The band gap of films that contain scandium: locating a target value

The task is to find, among 12 films that contain scandium, a crystal whose band gap is 1.926 eV. A deviation of 0.080 eV is allowed. The calculations use PBEsol in VASP 6.6.1, one crystal after another.

We already know the mean nearest-neighbour distance of every candidate from earlier calculations. The values are as follows.

| candidate | crystal structure | film | mean nearest-neighbour distance (Å) |
|---|---|---|---|
| ScAl3N4(11-20) | P3m1 | 4.8 Å | 1.86 |
| ScZn(110) | CsCl type | 14.0 Å | 2.84 |
| Sc3Al2N5(010) | Immm | 8.8 Å | 2.10 |
| ScInAu2(110) | Heusler | 7.1 Å | 2.86 |
| ScN(110) | rock salt | 7.9 Å | 2.15 |
| Sc2GaN3(10-10) | P-3m1 | 5.4 Å | 1.96 |
| ScAlO3(11-20) | R3m | 6.4 Å | 1.87 |
| La2ScAg3(110) | – | 7 Å, La at the surface | 2.89 |
| Y2ScAlN4(11-20) | R3m | 4.9 Å | 2.10 |
| Sc2AlIn3N6(010) | C2/m | 14.4 Å | 2.15 |
| Sc2AlIn2N5(100) | C2/m | 4.6 Å | 2.08 |
| YSc3InN5(010) | Imm2 | 4.6 Å | 2.18 |

Among films that contain scandium, a larger mean nearest-neighbour distance mostly goes with a smaller band gap. This is known from earlier results, and it guides our choice.

Start with Sc2AlIn3N6(010). Its band gap is 0.414 eV. The result lies below the target. So we turn to ScAl3N4(11-20), which has a smaller mean nearest-neighbour distance of 1.86 Å. Its value is 1.934 eV. This is the crystal sought. We found it after two runs.